# Search over pressure for a target mean nearest-neighbour distance in Ni3Pt (Cu3Au type)

At which pressure does the mean nearest-neighbour distance of Ni3Pt (Cu3Au type) reach 2.569 Å, within 0.002 Å? Calculations with PBE in the unnamed code answer this. At settings other than 0, 2, 4, 6 and 8 GPa, no runs can be done.

A first calculation at 0 GPa returns 2.584 Å. Next is 2 GPa, chosen because pressure usually brings the atoms closer together and the value so far is too high. It gives 2.576 Å.

A straight line through the last two runs reaches the target at about 3.8 GPa. The nearest available setting, 4 GPa, gives 2.569 Å. This falls within the tolerance, so the search for 2.569 Å ends with three runs.